The task is to find the biaxial strain in the (010) plane at which the minimum direct gap of B5P3N2 (Imm2) reaches 0.82 eV, within 0.01 eV. Calculations with PBE in SIESTA answer it. Only 0, +1, +2 and +3 % can be used. Other settings are not available for runs.

First run: at 0 %, the value is 0.77 eV. No setting lies past the one used first. That first value was too low. The search can therefore move in one direction only. It moves to +1 %, which gives 0.82 eV. With 0.82 eV at +1 %, the target of 0.82 eV is reached. That took two runs.